For GaAlP2 (P3m1), which biaxial strain in the (0001) plane brings the in-plane stress to -4.063 GPa, give or take 0.400 GPa? We find out by running rev-vdW-DF2 in VASP. In this set of calculations, runs are possible at -2, -1, +1 and +2 % and nowhere in between.

At -1 %, the first result is -1.975 GPa. The current value is too high. From physics, more stretching needs more tensile stress, so the search moves on to -2 %. The result is -4.079 GPa. That meets the target, so we stop after two runs. If we interpolate between the runs, the value hits -4.063 GPa exactly at roughly -1.99 %.